This memo records a search for the biaxial strain in the (001) plane at which MgW (Cmmm) has a density of 10.39 g/cm³, within 0.02 g/cm³, using SCAN in VASP 6.6.1. The accessible settings are limited to -1.5, -0.75, 0, +0.75 and +1.5 %.

Starting at 0 %, the calculation gives 10.52 g/cm³. Value so far: too high. Known behaviour: stretching a crystal usually lowers its density. Next setting: +0.75 %, result 10.40 g/cm³. The target of 10.39 g/cm³ is met within tolerance, and the search stops here.